For Ta2O5 (Pmmn), we search for the share of Ta replaced by Nb that gives a mean nearest-neighbour distance of 1.8914 Å, within 0.0030 Å, using PBEsol as implemented in the unnamed plane-wave code. We compute this quantity only at 0, 25, 50, 75 and 100 %.

Starting at 0 %, we obtain a value of 1.9138 Å. The search starts at one end of the range, where the value turns out too high. The remaining settings all lie on one side, and the run with 25 % returns 1.8932 Å. This run satisfies the tolerance and completes the search.